### Setting the density of GaB3As2N2 (Pmm2) by varying the pressure

The question is this. At which pressure does the density of GaB3As2N2 (Pmm2) reach 4.37 g/cm³, within 0.03 g/cm³? Calculations with rev-vdW-DF2 in Quantum ESPRESSO 7.5 will answer it. Only the settings 0, 2, 4 and 8 GPa can be computed. Values between them are not available.

The first run, at 0 GPa, gives 4.16 g/cm³. The current value is too low. We recall that pressure raises the density. This points to 4 GPa as the next setting, and the calculation gives 4.52 g/cm³.

Drawing a straight line through the last two points, we expect the target near 2.3 GPa. The run at 2 GPa, the nearest setting, gives 4.37 g/cm³. The result is close enough to 4.37 g/cm³. The search is complete after three runs.